Finding the biaxial strain in the (001) plane that gives LaInCu2O4 (C2/m) a chosen band gap

We vary the biaxial strain in the (001) plane for LaInCu2O4 (C2/m). The goal is a band gap of 1.12 eV, within 0.01 eV. The calculations use PBE in CP2K 2026.2. Settings in between cannot be run. The allowed settings are -2, -1, 0, +1 and +2 %.

The first setting tried is 0 %. It yields 0.99 eV.

The value is too low. To find the direction, we try -2 %. This gives 1.12 eV.

This value is close enough to the target. No further runs are needed.